**Finding the pressure at which GaIn3As4 (Amm2) reaches a wanted mean nearest-neighbour distance**

This search targets a mean nearest-neighbour distance of 2.56 Å (within 0.01 Å) for GaIn3As4 (Amm2), varying the pressure. All runs use PBE in VASP 6.6.1. Runs can be performed at 0, 2, 4, 6 and 8 GPa, but not at any intermediate setting.

We start at 0 GPa, which gives 2.59 Å.

So far the value is too high. We know that pressure usually brings the atoms closer together, so the search continues with 4 GPa and obtains 2.53 Å.

A linear estimate from the last two results points to about 2.0 GPa, so we run at 2 GPa and obtain 2.56 Å.

The target is met at 2 GPa, with 2.56 Å, after three runs.